Aim: find which of 12 crystals of space group F-43m reaches a net spin moment per atom of 0.29 μB, give or take 0.02 μB. Method r2SCAN, program VASP 6.6.1, one crystal at a time. Earlier calculations give the following mean nearest-neighbour distance for the candidates:

| candidate | mean nearest-neighbour distance (Å) |
|---|---|
| SrCaZrVO6 | 2.1044 |
| SrZrVPbO6 | 2.1211 |
| LaTiRuSnO6 | 2.1132 |
| BaSrHfVO6 | 2.1350 |
| CaNbFePbO6 | 2.1411 |
| NaLaTaFeO6 | 2.1306 |
| V4GaSe8 | 2.4225 |
| V4GaTe8 | 2.6620 |
| V4FeS8 | 2.3008 |
| V4GaS8 | 2.2909 |
| CsRbKCrF6 | 2.2300 |
| AlCoAgRu | 2.6320 |

For crystals of space group F-43m, earlier results suggest that the net spin moment per atom is mostly larger where the mean nearest-neighbour distance is larger. I pick candidates on that basis. Run 1 is V4GaS8, giving 0.38 μB. Too high. I switch to a smaller mean nearest-neighbour distance, choosing CsRbKCrF6 at 2.2300 Å: 0.30 μB. This crystal meets the target of 0.29 μB, and the search is over.